Finding the share of Te replaced by S that gives BiSb3Te4Se2 (Cm) a chosen volume per atom

Here the volume per atom of BiSb3Te4Se2 (Cm) should come out at 25.0 Å³, within 0.3 Å³. The unknown is the share of Te replaced by S. We search for it with PBE+D4 runs in CP2K. Only a fixed set of settings is allowed: 0, 25, 50, 75 and 100 %.

To begin, we take 50 %. This yields 28.3 Å³. The value is above the target. To find out which way to move, we add a run at 100 %. This gives 25.0 Å³. The target is met, so the search finishes.